This page tracks a search through 14 crystals that contain phosphorus for a minimum direct gap of 1.191 eV within 0.090 eV, with each candidate calculated separately in VASP 6.6.1 at the PBEsol level. Earlier calculations already give the volume per atom of each candidate, as listed in the table below.

```
candidate,structure,volume per atom (Å³)
Ga3PN2,Cmc2_1,13.8
Al6AsP5,Pm,20.9
Al3PN2,Cmc2_1,13.0
Al2AsP,I-42d,21.6
In4CdP4Se,R3m,25.9
LiAlPF,P6_3mc,13.3
AlGa5As3P3,Cm,21.4
LaPS4,I-4,20.5
AlGa5P6,P31m,20.2
OsP4,P2_1/c,15.3
CsCd4P3,P4/mmm,25.2
Ba2BiPO6,Fm-3m,13.4
In5SbP4,I-4,27.0
Ga3In2As4P,I-4m2,24.3
```

To pick candidates, we rely on what earlier results for crystals that contain phosphorus show: those with a larger volume per atom mostly have a smaller minimum direct gap.

A first calculation for Ga3PN2 gives a minimum direct gap of 1.815 eV. Because the result is too high, we choose AlGa5P6 next, whose volume per atom of 20.2 Å³ is larger. Its value is 1.423 eV. A straight line through the last two results puts the target at a volume per atom of about 24.0 Å³. Of the remaining candidates, Ga3In2As4P comes nearest with 24.3 Å³, and it gives 0.152 eV. The linear estimate from the last two results is a volume per atom of about 20.9 Å³, so we take Al6AsP5, whose volume per atom of 20.9 Å³ is nearest among those left. It gives 1.331 eV. Fitting a straight line through the two most recent results gives a volume per atom of about 21.3 Å³, and the nearest remaining candidate, AlGa5As3P3 at 21.4 Å³, yields 1.035 eV. The search ends here without a match. Going by the results so far and the rule that guided the search, the crystal we are after should have a volume per atom between 20.9 Å³ and 21.4 Å³, but none of the candidates we have not yet tried falls in that range. The closest result came from Al6AsP5, at 1.331 eV.